## Picking one of the crystals that contain tin by its minimum direct gap

I was looking for one among 11 crystals that contain tin with a minimum direct gap of 3.57 eV, to within 0.10 eV. Each candidate was calculated in turn in GPAW 26.7.0 using r2SCAN. The table below gives the known mean atomic mass of each candidate.

| candidate | mean atomic mass (u) |
|---|---|
| Si2SnO6 (C222) | 30.1 |
| GeSnC2 (Cm) | 53.8 |
| Ca2ZrSnO6 (Fm-3m) | 38.6 |
| Li2ZnSnS4 (I-4) | 40.8 |
| CdGe2SnO7 (C2) | 44.4 |
| Si2SnCO8 (C2) | 26.2 |
| SnCN2 (R-3m) | 39.7 |
| CdAg2SnS4 (I-42m) | 71.9 |
| SnPb3Te2Se2 (C2/m) | 144.2 |
| Sn2Bi2O7 (Fd-3m) | 69.8 |
| SnSiO4 (P-6m2) | 35.1 |

I relied on a trend seen in earlier results for crystals that contain tin: a higher mean atomic mass mostly came with a smaller minimum direct gap. First I calculated Li2ZnSnS4. Its minimum direct gap was 2.71 eV. The result fell short, so the next pick was Si2SnCO8, which has a lower mean atomic mass (26.2 u). That gave 3.80 eV. From a linear estimate based on the last two results, the target corresponded to a mean atomic mass of roughly 29.3 u. The closest remaining candidate was Si2SnO6, at 30.1 u, which gave 4.03 eV. The step to Si2SnO6 led away from the target, against expectation, so the mean atomic mass did not tell the whole story. The search continued. Since the value was too high, I went for SnCN2, with a higher mean atomic mass of 39.7 u. It came out at 1.70 eV. The last two points, on a straight line, pointed to a mean atomic mass of about 32.0 u. Among the remaining crystals, SnSiO4 with 35.1 u was closest. It gave 3.60 eV. That was within the tolerance of the target, so this crystal was the one I was looking for.